We calculate the surface energy of 11 films with (10-10) faces that contain ruthenium one by one with PET-OMat-S in UPET until one reaches 2.633 J/m² within 0.050 J/m². The table shows the mean nearest-neighbour distance of every candidate, taken from earlier calculations.

| candidate | crystal structure | film | mean nearest-neighbour distance (Å) |
|---|---|---|---|
| TiNbAl2Ru4(10-10) | R-3m | 3.8 Å | 2.4742 |
| TiNb3Al2Ru6(10-10) | P-3m1 | 11.3 Å | 2.5901 |
| ZrRuAs(10-10) | P-62m | 11.3 Å | 2.5901 |
| Al2Ru(10-10) | CdI2 type | 19.8 Å | 2.5413 |
| Ni2RuSi6(10-10) | P-3m1 | 10.0 Å | 2.3336 |
| Co3IrRu2(10-10) | P-3m1 | 9.1 Å | 2.4841 |
| IrRu(10-10) | P-3m1 | 9.4 Å | 2.6351 |
| RuRe(10-10) | P-3m1 | 7.1 Å | 2.6420 |
| Ru(10-10) | hcp | 11.6 Å | 2.6344 |
| NiRuSi(10-10) | P-62m | 17.3 Å | 2.3995 |
| RuMoP(10-10) | P-62m | 10.5 Å | 2.3559 |

For films with (10-10) faces that contain ruthenium, earlier results show that the surface energy mostly rises with the mean nearest-neighbour distance, with a larger mean nearest-neighbour distance giving a higher surface energy. This steers the search.

For Ni2RuSi6(10-10), the first candidate, we get 1.310 J/m².

The last value lies below the target, so the next candidate needs a larger mean nearest-neighbour distance. We choose IrRu(10-10) (2.6351 Å), which gives 2.672 J/m².

This crystal meets the criterion, and the search closes.